**Which of the crystals of space group P-42m has the wanted band gap**

PBE calculations in GPAW are run one candidate at a time to find which of 10 crystals of space group P-42m has a band gap of 1.6 eV, within 0.1 eV. Relaxation of the structures had been done with PBEsol in advance.

The table lists the mean atomic mass of each candidate, which is already known.

\begin{tabular}{lr}
\hline
candidate & mean atomic mass (u) \\
\hline
Li2AuAsSe4 & 75 \\
Li2AuAsS4 & 52 \\
ScAl2GaN4 & 28 \\
SrLiAlIn2P4 & 53 \\
Li2AuAsO4 & 44 \\
Li2AuAsTe4 & 100 \\
ZrHf3Se8 & 105 \\
YAlGa2N4 & 39 \\
In4SbAs2P & 95 \\
ScGaB2N4 & 24 \\
\hline
\end{tabular}

Among crystals of space group P-42m, a higher mean atomic mass has mostly gone with a smaller band gap in earlier results. The search uses this as a guide. First, ScAl2GaN4 is calculated, giving 3.0 eV. Since the result is too high, Li2AuAsSe4 is chosen for its higher mean atomic mass (75 u). It gives 0.0 eV. From a linear estimate through the last two results, the target lies near a mean atomic mass of 50 u. The closest remaining candidate is Li2AuAsS4, at 52 u, giving 0.3 eV. Too low. Next comes YAlGa2N4, whose mean atomic mass is lower at 39 u, and it gives 1.6 eV. This is within the tolerance of the target, so this crystal is the one sought.